## Exercise: tuning the density of LaS (rock salt) through the share of S replaced by P

The task is to find the share of S replaced by P that brings the density of LaS (rock salt) to 5.265 g/cm³, within 0.020 g/cm³. Each run is a calculation with PBE in Quantum ESPRESSO. The calculations are limited to the settings 0, 25, 50, 75 and 100 %.

We begin at 75 %. The result is 5.213 g/cm³. This is too low. One run alone does not tell us which way to go, so we try 100 %. It gives 5.092 g/cm³. The last step went the wrong way. We therefore try 25 %, on the other side. This gives 5.453 g/cm³. The results at 25 % and 75 % bracket the target. The next run is at 50 %, between the two. This gives 5.329 g/cm³. No available setting meets the tolerance. The target 5.265 g/cm³ falls between the results for 50 % and 75 %, which are neighbours. We report 75 % as the closest, giving 5.213 g/cm³. Linear interpolation puts the target near 64 %.